The strain along [100] under uniaxial stress is varied until the c-axis lattice thermal conductivity at 300 K of SiO2 (rutile) lies within 0.30 W/(m K) of 123.02 W/(m K). The c-axis lattice thermal conductivity at 300 K is obtained with PBEsol in Quantum ESPRESSO. Only the settings -3, -2, -1 and 0 % are available for calculation.

The first run, at 0 %, gives 118.84 W/(m K). A value that is too low at the end of the range leaves only one direction open. This was the case for the first run. The next run used -1 %. The calculation gave 121.36 W/(m K).

A straight line through the last two runs reaches the target at about -1.7 %. The nearest available setting is -2 %, which gives 123.11 W/(m K). This is within the tolerance. The search is complete.

The runs described above are summarized below in the order in which they were performed.

```
strain (%)  c-axis lattice thermal conductivity at 300 K (W/(m K))
0                                                           118.84
-1                                                          121.36
-2                                                          123.11
```